Finding the share of Co replaced by Ni that gives CoSi2 (fluorite) the wanted Young's modulus

Our question is this: which share of Co replaced by Ni brings the Young's modulus of CoSi2 (fluorite) to 211.70 GPa, to within 3.00 GPa? To find out, we run calculations with PET-OMAD-S in UPET 0.3.1. The available settings are 0, 25, 50, 75 and 100 %, and runs can only be done at these values.

For a start, we try 50 %, which gives 205.91 GPa. Since the value is too low and we do not yet know which way to go, we add a run at 75 %, which gives 184.51 GPa. That moved the value away from the target. So we turn around and try 25 %, which gives 213.78 GPa. Good, that lies within the tolerance of the target value. The search ends here.